Adjustment of biaxial strain in the (001) plane to reach a set in-plane stress for NiRuSi2 (P2_1)

Calculations with PBEsol in VASP 6.6.1 were used to find at which biaxial strain in the (001) plane the in-plane stress of NiRuSi2 (P2_1) came to 4.1 GPa, within 0.8 GPa. The available settings were limited to -2, -1, +1 and +2 %, and no runs were made at other values.

At −2 %, the starting point, the result was −8.3 GPa.

The value so far was too low. Since more stretching needs more tensile stress, the next run used +1 %, which gave 3.6 GPa. This was within the tolerance, and the search ended.